Finding the strain along [1-100] under uniaxial stress that gives AlBPN (P3m1) the volume per atom I want

Which strain along [1-100] under uniaxial stress brings the volume per atom of AlBPN (P3m1) to 11.325 Å³, within 0.006 Å³, can be answered with PBEsol calculations in Quantum ESPRESSO 7.5, and that is what was done here. We can run the calculation at -1.5, -1, -0.5 and 0 % and at no other setting.

At 0 %, the first result is 11.434 Å³.

Because stretching a crystal usually gives it more volume, a result that is too high points toward −1 %. Running that setting gives 11.358 Å³.

A linear estimate from the last two results points to roughly −1.43 %. Running at −1.5 %, the nearest setting to that, gives 11.321 Å³.

That meets the target within the tolerance, so we can stop here.